### Biaxial strain in the (001) plane as a handle on the band gap of BaSn2PbO6 (Amm2)

Here's a search for the biaxial strain in the (001) plane at which BaSn2PbO6 (Amm2) has a band gap of 0.34 eV (tolerance 0.02 eV). All runs are PBE, done in VASP 6.6.1. Keep in mind that runs are only possible at 0, +1, +2 and +3 %, so the answer has to be one of those settings.

The first run, at 0 %, gives 0.62 eV.

That first value was too high, and because it came from the setting at the edge of the range, there's just one direction left to try. +1 % came next and gave 0.48 eV.

Drawing a straight line through the last two results puts the target at roughly +2.0 %. The closest available setting, +2 %, gives 0.34 eV.

This one is inside the tolerance, which ends the search.